Here the goal is a density of 4.799 g/cm³ for Ga2PN (P3m1), within 0.020 g/cm³, and the setting to vary is biaxial strain in the (0001) plane. All runs use PBE in Quantum ESPRESSO 7.5. Runs were only possible at -3, -1.5, 0, +1.5 and +3 %, so the answer is limited to those points.

I began at 0 % and got 4.745 g/cm³.
So far the result is too low, and stretching a crystal usually lowers its density. That points to -1.5 %, and running it gave 4.857 g/cm³.
The search ends without a match. Results for -1.5 % and 0 % bracket 4.799 g/cm³, yet both miss the tolerance. Of the two, 0 % is closer (4.745 g/cm³). A linear estimate puts the target at about -0.7 %.